I ran PBE in CP2K to find the strain along [110] under uniaxial stress at which Al3Mo (I4/mmm) reaches a volume per atom of 15.16 Å³. The tolerance was 0.01 Å³. The settings available to me are -0.8, 0, +0.8 and +1.6 %, and nothing in between.

I started at +0.8 %. That gives 15.32 Å³. The current value is too high. The relevant fact here is that stretching a crystal usually gives it more volume. Following it, the next setting is -0.8 %. That run gives 15.16 Å³. That is within the tolerance, so the search stops here.